**The maximum gap near the Fermi level of zinc-doped crystals and selection of a candidate with the target value**

A crystal with a maximum gap near the Fermi level of 0.84 eV, within 0.10 eV, was searched for among 12 zinc-doped crystals. To this end, the maximum gap near the Fermi level was computed with VASP, using r2SCAN, for one candidate at a time.

Earlier calculations provide the change in volume per atom for every candidate. These values are given below.

| candidate | crystal structure | defect | change in volume (%) |
|---|---|---|---|
| AlGa2In2P5 | R3m | Zn-doped, cell of 30 atoms | -0.274 |
| AlInCu2O4 | R-3m | Zn-doped, cell of 32 atoms | 2.244 |
| InTlSe2 | I4/mcm | Zn-doped, cell of 32 atoms | -3.021 |
| Sr2NiWO6 | I4/m | Zn-doped, cell of 40 atoms | 0.603 |
| InI | Cmcm | Zn-doped, cell of 28 atoms | -3.676 |
| Cu2HgGeS4 | I-42m | Zn-doped, cell of 32 atoms | -1.758 |
| Si3N4 | P31c | Zn-doped, cell of 28 atoms | 2.696 |
| Li3AlGa2O6 | C2/m | Zn-doped, cell of 48 atoms | 2.776 |
| AlCuO2 | P6_3/mmc | Zn-doped, cell of 32 atoms | 0.805 |
| GaP | wurtzite | Zn-doped, cell of 36 atoms | -0.314 |
| Al3Ga2As5 | R3m | Zn-doped, cell of 30 atoms | -0.182 |
| TaAlO4 | Cmmm | Zn-doped, cell of 24 atoms | 2.523 |

Among zinc-doped crystals, a larger change in volume per atom has been found in earlier results to go mostly with a larger maximum gap near the Fermi level, and the selection was guided accordingly.

Initially, Zn-doped AlCuO2 was calculated, and its maximum gap near the Fermi level was found to be 1.18 eV. Since the value exceeded the target, Zn-doped Sr2NiWO6, with a smaller change in volume per atom of 0.603 %, was calculated next, yielding 2.28 eV. The result for Zn-doped Sr2NiWO6 moved away from the target, contrary to the rule of thumb, which indicates that the change in volume per atom is not the only factor. The search was nevertheless continued. A crystal with a smaller change in volume per atom was required, since the result was too high. For Zn-doped InTlSe2, with -3.021 %, the calculation yielded 0.97 eV. Fitting a straight line to the last two results pointed to a change in volume per atom of about -3.381 %. Next was Zn-doped InI, with -3.676 %, the nearest available. Result: 0.87 eV. This crystal is therefore the one that was sought, and the search was ended.